The biaxial strain in the (111) plane is sought at which BAs (zinc blende) has a strain normal to the plane of -0.5 %, with a tolerance of 0.1 %. Calculations with PBEsol in GPAW 26.7.0 decide the question. The set of permitted settings is restricted to -2.4, -1.2, +1.2 and +2.4 %.

Run 1: at -1.2 %, result 0.3 %. Present result: too high. Relevant relation: a crystal that is stretched in a plane usually gets thinner across it. Next setting: +1.2 %. Result at +1.2 %: -0.3 %. The linear estimate based on the last two runs is +2.0 %. At +2.4 %, the nearest setting available, the result is -0.6 %. With this result the target of -0.5 % is reached within the tolerance, and the search stops.